Among 11 crystals of four elements, I am looking for one with a maximum zone-centre phonon frequency without LO shift of 174.02 cm⁻¹, within 20.00 cm⁻¹. I calculate the maximum zone-centre phonon frequency without LO shift one candidate at a time with PET-OMAD-S in UPET. For each candidate, the volume per atom from earlier calculations is listed below.

| candidate | volume per atom (Å³) |
|---|---|
| YSc4InN6 (C2/m) | 11.912 |
| GeSnSbCl (Amm2) | 24.145 |
| Ti3Ta3Cu2Ru4 (P-3m1) | 14.685 |
| Ti2GeSnS6 (P4/mmm) | 20.182 |
| Hf4Mo2CN5 (P-3m1) | 10.913 |
| Ta2SbPS2 (Cm) | 18.641 |
| AlInBN3 (Cm) | 10.629 |
| Y2ScInN4 (R-3m) | 13.035 |
| Ga2In4AsP5 (Pm) | 23.977 |
| Ti5NbAl2C4 (P3m1) | 12.543 |
| ZrWSi2Ge2 (Amm2) | 15.416 |

For crystals of four elements, the maximum zone-centre phonon frequency without LO shift is mostly lower where the volume per atom is larger, according to earlier results. This guided my choice. The first calculation, for Ta2SbPS2, gives 404.28 cm⁻¹. The value is above the target. I therefore chose Ga2In4AsP5, with its larger volume per atom of 23.977 Å³, and got 348.40 cm⁻¹. Above target, so the next candidate is GeSnSbCl, with a larger volume per atom of 24.145 Å³. It gives 161.60 cm⁻¹. I therefore ended the search here, since this is the crystal I set out to find.